Using PBE in VASP, we look for the strain along [100] under uniaxial stress that brings the mean nearest-neighbour distance of BaSrRu2O6 (Amm2) to 2.146 Å, with a tolerance of 0.001 Å. The available settings are limited to 0, +1, +2 and +3 %.

The first run, at 0 %, gives 2.132 Å.

Our current value is too low, and stretching a crystal usually moves its atoms apart. The search therefore moves to +2 %, which gives 2.144 Å.

We are heading in the right direction, just not far enough yet. At +3 % the result is 2.149 Å.

Neither +2 % nor +3 %, which are neighbours among the settings, gives a result within the tolerance, although the target of 2.146 Å lies between their results. The closest is +2 %, with 2.144 Å. A straight line between the two points reaches the target at about +2.4 %.